At which biaxial strain in the (001) plane does the minimum direct gap of Pb5SeS4 (C2/m) reach 0.76 eV, within 0.01 eV? Calculations with r2SCAN in VASP answer this. Runs are possible only at -1.5, 0, +1.5 and +3 %.

The search starts at 0 % with a result of 0.70 eV. The value is too low. With only one run the direction is unknown, so the next run probes +3 % and gives 0.76 eV. With this result inside the tolerance, the search for 0.76 eV is complete.